The question is which of 12 mercury-doped crystals has a substitution energy of 1.71 eV, within 0.20 eV. I calculated the substitution energy with PET-OMat-S in UPET, one candidate at a time.

Earlier calculations give the following distance to the site's neighbours for the candidates:

\begin{tabular}{lrrr}
\hline
candidate & crystal structure & defect & mean distance to neighbours (Å) \\
\hline
SrAlGaS4 & P4/nbm & Hg-doped, cell of 28 atoms & 2.539 \\
Al5In3P8 & Cm & Hg-doped, cell of 32 atoms & 2.546 \\
NbAl3 & I4/mmm & Hg-doped, cell of 36 atoms & 2.879 \\
ZrHfAl4C5 & R3m & Hg-doped, cell of 33 atoms & 2.276 \\
NbAl2Ni & I-4m2 & Hg-doped, cell of 36 atoms & 2.824 \\
Sc5In2N7 & Immm & Hg-doped, cell of 28 atoms & 2.433 \\
Al2GaN3 & Cmc2\_1 & Hg-doped, cell of 24 atoms & 2.212 \\
TaAlCo2 & Heusler & Hg-doped, cell of 32 atoms & 2.674 \\
CsAlO2 & I4\_1/amd & Hg-doped, −1\% biaxial strain in the (001) plane, cell of 32 atoms & 2.212 \\
TiNbAl2Ru4 & P4/mmm & Hg-doped, cell of 32 atoms & 2.743 \\
AuPd & R-3m & Hg-doped, cell of 32 atoms & 2.883 \\
InPt5As & P4/mmm & Hg-doped, cell of 28 atoms & 2.899 \\
\hline
\end{tabular}

Among mercury-doped crystals, the earlier data show distance to the site's neighbours and substitution energy mostly moving in opposite directions: a larger distance to the site's neighbours usually means a lower substitution energy. The choice of candidates follows that. First up: Hg-doped ZrHfAl4C5, with a substitution energy of 5.32 eV. Since the result is above the target, I picked a crystal with a larger distance to the site's neighbours, Hg-doped TaAlCo2 with 2.674 Å, and got 2.29 eV. A straight line through the last two results puts the target at a distance to the site's neighbours of about 2.750 Å. Of the candidates left, Hg-doped TiNbAl2Ru4 is closest (2.743 Å), and it gives 3.43 eV. Hg-doped TiNbAl2Ru4 went in the opposite direction to what the distance to the site's neighbours suggested, so the distance to the site's neighbours is only a rough guide. Since the result is above the target, I picked a crystal with a larger distance to the site's neighbours, Hg-doped InPt5As with 2.899 Å, and got 1.66 eV. This crystal fits 1.71 eV, which means the search is over after four runs.